Our aim is a volume per atom of 8.43 Å³ for SiO2 (rutile), within 0.03 Å³, by choosing the biaxial strain in the (001) plane. We find the right setting through PBE calculations done with VASP. We are restricted here to a fixed set of settings, namely -1.5, 0, +1.5 and +3 %.

We start with 0 % and obtain 8.05 Å³. We know that stretching a crystal usually gives it more volume. With the current value too low, this points to +3 % as the next setting, and the run there gives 8.42 Å³. With this, the target of 8.43 Å³ is met within the tolerance, and we stop.